Effective electron mass among crystals that contain oxygen

The task is to identify which of 8 crystals that contain oxygen has an effective electron mass within 0.010 mₑ of 0.358 mₑ, calculating the effective electron mass with AM05+U in VASP for one candidate at a time. The structures had been relaxed with PBEsol before these calculations. The table below lists the band gap of every candidate, taken from earlier calculations.

```
candidate   structure  band gap (eV)
CrSbO3            R3c          2.348
V2Zn2O7          C2/m          2.341
MgCo2O3          P3m1          1.254
GaInCu2O4        C2/m          0.975
CuBiO2           R-3m          0.905
Ba2SrTi3O9       Cmmm          2.105
AlInCu2O4        C2/m          1.431
ScInCu2O4        C2/m          1.672
```

Within crystals that contain oxygen, earlier results link a larger band gap to a larger effective electron mass in most cases. Candidates are chosen with this in mind.

We start with V2Zn2O7: 1.373 mₑ. Above target, so the search moves to GaInCu2O4, with a smaller band gap (0.975 eV), and obtains 0.365 mₑ. This value matches the target of 0.358 mₑ within the tolerance, so the search ends with this crystal.